Problem: which of 12 bismuth-doped crystals that contain germanium has a substitution energy of 1.594 eV, within 0.100 eV? The substitution energy is calculated for one candidate at a time with PBE in VASP.

For each candidate, the distance to the site's neighbours from earlier calculations is listed here.

```
candidate   crystal structure                      defect  mean distance to neighbours (Å)
Hf3Ge3N8                  P-6  Bi-doped, cell of 28 atoms                            2.202
Pd6Si2Ge                   P3  Bi-doped, cell of 27 atoms                            2.799
Si4Ge5Sn2C                 Cm  Bi-doped, cell of 24 atoms                            2.402
ZrHfGe2O8                 I-4  Bi-doped, cell of 24 atoms                            2.124
GeSnO4                   P2/c  Bi-doped, cell of 24 atoms                            2.185
Si2GeSnC2               I-4m2  Bi-doped, cell of 30 atoms                            2.308
TiGeO4                   Pnc2  Bi-doped, cell of 24 atoms                            2.207
Si2GeSn                  P3m1  Bi-doped, cell of 36 atoms                            2.718
W3Si5Ge                  Fmm2  Bi-doped, cell of 27 atoms                            2.773
GeSb2Te4                 R-3m  Bi-doped, cell of 28 atoms                            3.147
SiGeSnN4                   Pm  Bi-doped, cell of 28 atoms                            2.181
Si3Ge5                  P-43m  Bi-doped, cell of 32 atoms                            2.731
```

To guide the choice, we use a trend from earlier results for bismuth-doped crystals that contain germanium: those with a larger distance to the site's neighbours mostly have a lower substitution energy.

A first calculation on Bi-doped Si2GeSnC2 returns 2.166 eV. To bring the result down, the search picks a crystal with a larger distance to the site's neighbours: Bi-doped Si2GeSn (2.718 Å). It gives 0.877 eV. By a straight line through the two latest results, the target lies near a distance to the site's neighbours of 2.490 Å. Trying Bi-doped Si4Ge5Sn2C (2.402 Å) gives 0.887 eV. In this exercise the search finds no crystal. The results so far, read with the guiding rule, narrow the distance to the site's neighbours of the wanted crystal to the range from 2.308 Å to 2.402 Å. No untried candidate has a value in that range. The best result, 2.166 eV, belongs to Bi-doped Si2GeSnC2.